### Finding the biaxial strain in the (001) plane that gives In3AsP2 (Pmm2) a wanted in-plane stress

The task: find the biaxial strain in the (001) plane at which In3AsP2 (Pmm2) has an in-plane stress of 0.832 GPa, to within 0.200 GPa. Each run is an r2SCAN calculation in VASP. Only the settings -2, -1, +1 and +2 % are available for runs.

We start at -2 % and get -1.884 GPa. The value is too low. Since more stretching needs more tensile stress, the next setting to try is +1 %, which gives 0.868 GPa. That is close enough to the target of 0.832 GPa, and we are done after two runs.